# Finding the shear strain ε_xy that gives BeTe (zinc blende) the wanted shortest interatomic distance

I want to find the shear strain ε_xy at which BeTe (zinc blende) has a shortest interatomic distance of 2.411 Å, to within 0.001 Å. The runs use PBEsol in the unnamed code. The calculations can be set up at 0, +0.29, +0.57, +0.86, +1.14, +1.43, +1.71 and +2 %, and at no other settings.

At +0.57 % the result is 2.422 Å. Too high so far. Since a single run gives no direction, a second one follows at +1.43 %, with 2.416 Å. A linear estimate from the last two points puts the target near +2.15 %. I run at +2 %, the closest setting, and get 2.411 Å. This meets the target of 2.411 Å within the tolerance, which ends the search.